Li4InAgSn2 (R-3m): transverse strain against strain along [11-20] under uniaxial stress

Aim: find the strain along [11-20] under uniaxial stress at which Li4InAgSn2 (R-3m) has a transverse strain of 0.87 %, within 0.07 %, using PET-OMat-S in UPET 0.3.1. Settings are limited to -1.5, -0.75, +0.75 and +1.5 %.

A first run at +1.5 % yields −0.49 %. The current result is too low. This points to −0.75 %, because a crystal that is stretched in one direction usually shrinks across it, and the run at −0.75 % gives 0.33 %. A straight line through the last two runs reaches the target at about −2.23 %. The nearest available setting, −1.5 %, gives 0.82 %. With this result inside the tolerance, the search is complete.